## Among crystals that contain gallium, a crystal with the wanted mean nearest-neighbour distance

This search covers 12 crystals that contain gallium and looks for a mean nearest-neighbour distance of 2.021 Å within 0.030 Å, using MACE-MPA-0 as implemented in MACE 0.3.16 for one candidate after another.

The table below lists the mean atomic mass of each candidate, which is already known.

| candidate | structure | mean atomic mass (u) |
|---|---|---|
| Ga4InSbAs4 | R3m | 82 |
| LaGa6Pd | P4/mmm | 83 |
| GaAl3N4 | Cm | 26 |
| GaHO2 | Pnma | 26 |
| GaInCdO4 | R3m | 52 |
| YAlGaN3 | Imm2 | 38 |
| GaInAsN | R3m | 68 |
| MgScGaO4 | Imma | 29 |
| GaBAs2 | F-43m | 58 |
| GaB5As6 | Pmm2 | 48 |
| CaGa4 | C2/m | 64 |
| GaAlAs2 | Ima2 | 62 |

For crystals that contain gallium, earlier results show a mean nearest-neighbour distance that is mostly larger where the mean atomic mass is higher. We let this guide which candidate to try. We begin with GaInCdO4 and obtain 2.069 Å. Above target, so we go to GaB5As6, whose mean atomic mass is lower at 48 u. Result: 2.114 Å. With GaB5As6 we went further from the target instead of closer. The mean atomic mass clearly does not decide everything, but we continue. To bring the value down we choose a lower mean atomic mass: MgScGaO4 has 29 u and gives 2.028 Å. The result lies within the tolerance, so this crystal is the one we wanted.